Calculations with HSE06 in the unnamed code are used to find the strain along [0001] under uniaxial stress that brings the minimum direct gap of Zn4Hg4SeS7 (P3m1) to 1.12 eV, within 0.01 eV. All structures come from an earlier relaxation with PBE. Calculations are available only at the following settings: -4.5, -3, -1.5 and 0 %.

A first run is made at 0 %. It gives 1.05 eV.

Since the first run sat at the edge of the available settings and fell short, the next run uses −3 % from the remaining side. The result is 1.17 eV.

A straight line through the two latest runs gives about −1.8 %. Rounded to the nearest setting, −1.5 %, the run yields 1.12 eV.

The value falls inside the tolerance around the target, 1.12 eV, and the search ends.

The runs described above are listed below in the order in which they were made.

```
strain (%)  minimum direct gap (eV)
0                              1.05
−3                             1.17
−1.5                           1.12
```